# Finding a formation energy match among crystals of four elements

Goal: among 10 crystals of four elements, find one with a formation energy of -0.5850 eV/atom, within 0.0500 eV/atom. Formation energy is calculated one candidate at a time with PBEsol in VASP.

Mean nearest-neighbour distance of the candidates, from earlier calculations:

| candidate | structure | mean nearest-neighbour distance (Å) |
|---|---|---|
| ZrTi3S6O2 | Amm2 | 2.1614 |
| MgCdHgTe3 | P3m1 | 2.8014 |
| YAuSO | P3m1 | 2.1701 |
| Hf2W2CN3 | P-6m2 | 2.2202 |
| Al4In2PN5 | P3m1 | 1.9565 |
| Pd2PtSnTe4 | Pm | 2.6515 |
| Al2InAs2P | P3m1 | 2.4570 |
| Na2AlAuCl6 | P4/mmm | 2.5216 |
| BaCaPd4P4 | I4/mmm | 2.5612 |
| Zr2HfTiO8 | P2 | 2.0018 |

Earlier results for crystals of four elements show that a larger mean nearest-neighbour distance mostly comes with a higher formation energy. This guides the choice of candidate.

YAuSO is run first and gives -1.3529 eV/atom. Result too low. Next candidate Al2InAs2P, mean nearest-neighbour distance 2.4570 Å, larger than before. Result -0.3513 eV/atom. The result is above target, so Hf2W2CN3, with a smaller mean nearest-neighbour distance of 2.2202 Å, is next. It gives -0.8614 eV/atom. After three runs, the search stops here. The trend in the results and the search rule place the wanted mean nearest-neighbour distance between 2.2202 Å and 2.4570 Å, and no untried crystal has a value there. The nearest was Al2InAs2P's, at -0.3513 eV/atom.